# Which of the crystals of space group Cmmm that contain silicon has the wanted longitudinal speed of sound

You want to know which of 11 crystals of space group Cmmm that contain silicon comes to a longitudinal speed of sound of 5.4 km/s, give or take 0.2 km/s. I work through them one at a time with PBEsol in VASP.

From earlier calculations, the candidates have the following values of mean nearest-neighbour distance.

```
candidate   mean nearest-neighbour distance (Å)
SnSiO4                                     1.84
W3MoSi8                                    2.59
HfSiGe2O8                                  1.86
ScHfNi4Si4                                 2.37
ZrTi2SiO8                                  1.88
TiSiO4                                     1.83
TiSi3O8                                    1.79
HfSiO4                                     1.85
ZrSiO4                                     1.85
TaSi                                       2.58
Hf2SiGeO8                                  1.87
```

Among crystals of space group Cmmm that contain silicon, a larger mean nearest-neighbour distance mostly goes with a lower longitudinal speed of sound, according to earlier results. That guides which candidate I try.

My first calculation is for Hf2SiGeO8 and gives 7.3 km/s.

That is too high, so I take a crystal with a larger mean nearest-neighbour distance next: ScHfNi4Si4, whose mean nearest-neighbour distance is 2.37 Å. It gives 6.2 km/s.

Since the result lies above the target, I pick TaSi, whose mean nearest-neighbour distance is larger at 2.58 Å. It gives 5.3 km/s.

This meets the target 5.4 km/s within the tolerance, and the search ends with this crystal.